We search 13 crystals that contain scandium for one with a density of 5.91 g/cm³ to within 0.20 g/cm³, computing each candidate in turn with PBE in VASP 6.6.1.

The mean atomic mass of each candidate is already known and listed below.

```
candidate   structure  mean atomic mass (u)
Li3ScCl3       P6_3mc                  24.6
ScAl5N6          Pmmm                  22.0
Sc2SbAs        P6/mmm                  71.6
Sc3BP2           R-3m                  34.6
Sc3Be      Cu3Au type                  36.0
Sc2TaO2        P6/mmm                  60.6
ScAl3N3         P-6m2                  24.0
LuScN2         P4/mmm                  62.0
Sc5S            P-43m                  42.8
SrScH6           Pm-3                  17.3
ScSb3S          Pm-3m                  88.5
ScAl3As4       Pmn2_1                  53.2
Sc2AsSe          Fmmm                  61.0
```

Guided by earlier results for crystals that contain scandium, in which the density is mostly higher where the mean atomic mass is higher, the search proceeds accordingly.

The search begins with Sc2TaO2. Its calculated density is 7.06 g/cm³. Since the value lies above the target, we choose Sc5S, a crystal with a lower mean atomic mass (42.8 u). It returns 2.57 g/cm³. The last two results, joined by a straight line, point to a mean atomic mass of roughly 56.0 u. ScAl3As4, with 53.2 u, is nearest among those left and returns 3.55 g/cm³. Outcome of the search: no match. The guiding rule and the data so far call for a mean atomic mass between 53.2 u and 60.6 u. No untried candidate lies in this window. Across three runs, the closest value, 7.06 g/cm³, was obtained for Sc2TaO2.